Which of the crystals that contain aluminium has the wanted effective hole mass

The question was which of 9 crystals that contain aluminium had an effective hole mass of 0.29 mₑ, within 0.02 mₑ. We calculated the effective hole mass one candidate at a time, with r2SCAN in the unnamed code.

The table shows the band gap of the candidates, as found in earlier calculations.

```
candidate            band gap (eV)
Al2GaIn2B3P8 (Pm)             0.68
AlIn5SbAs3P2 (P1)             0.56
Al2In2SbAs3 (Amm2)            0.32
Sc2Al2InN5 (C2/m)             2.21
MgAl2SnO6 (R32)               2.29
Al3In2As2P3 (R3m)             1.24
AlGaIn4P6 (P3m1)              1.08
Y2Sc3Al2InN8 (Pmm2)           1.09
Y2ScAlO6 (P-6m2)              3.63
```

For crystals that contain aluminium, earlier data linked band gap and effective hole mass. A larger band gap mostly came with a larger effective hole mass. That guided which candidate we tried.

The first candidate was MgAl2SnO6. Its effective hole mass came out as 0.75 mₑ. Above the target. A crystal with a smaller band gap was needed. We took Y2Sc3Al2InN8 (1.09 eV), which gave 0.44 mₑ. A linear estimate placed the target at a band gap of about 0.51 eV. Among the remaining crystals, AlIn5SbAs3P2 was closest at 0.56 eV. It came out at 0.14 mₑ. From the last two results, a straight line pointed to a band gap near 0.82 eV. We took Al2GaIn2B3P8, whose band gap was 0.68 eV. It gave 0.29 mₑ. This crystal met the target of 0.29 mₑ. The search ended.